I am looking for a crystal among 11 films with (001) faces that contain tellurium whose electron affinity is 3.6 eV, within 0.1 eV. Each candidate is calculated in turn with r2SCAN in VASP.

Earlier calculations provide the mean nearest-neighbour distance for all candidates, listed here.

| candidate | crystal structure | film | mean nearest-neighbour distance (Å) |
|---|---|---|---|
| Pb4TeSe2S(001) | C2/m | 21.3 Å | 2.915 |
| SrCaTe2(001) | – | 13 Å, Ca at the surface | 3.222 |
| SrSnTe2(001) | – | 13 Å, Sn at the surface | 3.113 |
| PbTe(001) | rock salt | 16.1 Å | 3.141 |
| AuTeI(001) | P2_1/c | 10.7 Å | 2.639 |
| BaSrTe2(001) | – | 13 Å, Ba at the surface | 3.352 |
| KNaTe(001) | Pnma | 4.6 Å | 3.128 |
| SnTe(001) | rock salt | 9.4 Å | 3.071 |
| RuTe2(001) | Pa-3 | 9.6 Å | 2.583 |
| Ag2Te(001) | P2_1/c | 11.4 Å | 2.789 |
| RhAsTe(001) | P2_13 | 6.2 Å | 2.465 |

Earlier results for films with (001) faces that contain tellurium show that those with a larger mean nearest-neighbour distance mostly have a smaller electron affinity. This guides the choice of the next candidate. The first candidate is Ag2Te(001), and its electron affinity comes out as 4.2 eV. The result is above the target. I turn to a crystal with a larger mean nearest-neighbour distance, Pb4TeSe2S(001) (2.915 Å), which gives 4.3 eV. Pb4TeSe2S(001) does not follow the rule of thumb: its result moved away from the target. So mean nearest-neighbour distance is not the whole story. The search goes on. Since the value is too high, a larger mean nearest-neighbour distance is needed. SrSnTe2(001) has 3.113 Å and gives 4.0 eV. Too high, so I pick SrCaTe2(001), whose mean nearest-neighbour distance is larger at 3.222 Å. Its result is 2.8 eV. A straight line through the last two results puts the target at a mean nearest-neighbour distance of about 3.149 Å. Of those left, PbTe(001) comes nearest (3.141 Å). It gives 3.6 eV. That matches the target of 3.6 eV, and the search stops after five runs.